Question for this entry: at which biaxial strain in the (110) plane does the minimum direct gap of ZrHfSi2O8 (I-4m2) come to 5.099 eV (within 0.010 eV)? I answer it with PBEsol runs in Quantum ESPRESSO. I can only run the calculations at -4.5, -3, -1.5 and 0 %.

I started at 0 % and got 5.172 eV. My starting point was already at the end of the range, and the result there was too high. That leaves only one direction to go, so the next run was -3 %, which gave 5.095 eV. Close enough to 5.099 eV. Search done. Between the runs, an interpolation puts exactly 5.099 eV at about -2.84 %.